Setting the minimum direct gap of Si3N4 (Fd-3m) through the pressure

At which pressure does the minimum direct gap of Si3N4 (Fd-3m) reach 3.49 eV, within 0.01 eV? We answer this with revPBE calculations in SIESTA. The crystal structures were relaxed beforehand with PBE. The choice of setting is limited to 0, 4, 8 and 16 GPa.

The first run, at 8 GPa, gives 3.41 eV. The value is below the target. To find the direction, we run at 16 GPa and get 3.49 eV. This lies within the tolerance. The search stops here, after two runs.